### Dependence of the density of ZrSiO4 (P2/c) on the pressure

To find the pressure for which the density of ZrSiO4 (P2/c) is 4.57 g/cm³ (within 0.01 g/cm³), I ran a series of PET-MAD-S 1.6 calculations in UPET. Only 0, 1.5, 3 and 6 GPa can be used as settings.

A first run at 6 GPa results in 4.68 g/cm³.

I found the value to be too high. As pressure raises the density, the next setting to try was 1.5 GPa, and it gave 4.58 g/cm³. This is within the tolerance of the target, so I stopped the search here.